To establish the thickness of a film with (010) faces that gives InCdAgSe3 (Cm) a minimum direct gap of 1.358 eV (tolerance 0.020 eV), a series of PBEsol calculations was performed with GPAW 26.7.0. Runs are available at 4.3, 6.4, 8.5 and 10.7 Å and at no other settings.

The first calculation, at 6.4 Å, gave 1.090 eV. With the value too low and only one run available, the direction was uncertain, so a second calculation was carried out at 10.7 Å. It gave 0.902 eV. The step took the value away from the target. A run on the other side, at 4.3 Å, returned 1.362 eV. With this value inside the tolerance, the search was concluded.

The following table gathers every run mentioned in this section, arranged in the order in which each was made.

| thickness (Å) | minimum direct gap (eV) |
|---|---|
| 6.4 | 1.090 |
| 10.7 | 0.902 |
| 4.3 | 1.362 |